# Selecting from crystals that contain potassium by band gap

This section searches 12 crystals that contain potassium for one with a band gap of 1.9 eV, within 0.2 eV, calculating one candidate at a time with PBE in ABINIT 10.8.3. For each candidate, earlier calculations provide the formation energy:

| candidate | structure | formation energy (eV/atom) |
|---|---|---|
| KLi2AuO2 | I4mm | -1.2333 |
| K2TaSbO6 | Fm-3m | -2.0599 |
| K2ReI6 | Fm-3m | -0.7702 |
| K5AuSb2 | R-3m | -0.4822 |
| K2SnBr6 | Fm-3m | -1.2711 |
| KNbO3 | Amm2 | -2.5157 |
| KYO2 | R-3m | -2.7380 |
| K2WBr5Cl | I4mm | -1.1369 |
| K3I2Br | P-3m1 | -1.6801 |
| KAgPdBr4 | Pmmm | -0.7703 |
| K2TeBr6 | Fm-3m | -1.1151 |
| KOs2S6 | Fd-3m | -0.0928 |

Guiding the choice is a trend seen in earlier results for crystals that contain potassium: a higher formation energy mostly goes with a smaller band gap.

A first calculation, for KOs2S6, yields a band gap of 0.0 eV.

This is too low, so a crystal with a lower formation energy comes next: KLi2AuO2, whose formation energy is -1.2333 eV/atom. It gives 2.7 eV.

Linear estimate from the last two results: a formation energy of about -0.8954 eV/atom. Nearest among those left is KAgPdBr4 with -0.7703 eV/atom. Its result is 0.8 eV.

From a linear estimate through the last two results, the target lies near a formation energy of -1.0384 eV/atom. The closest remaining candidate is K2TeBr6, at -1.1151 eV/atom, which gives 2.0 eV.

The target of 1.9 eV is met within the tolerance by this crystal, and no further candidates are needed.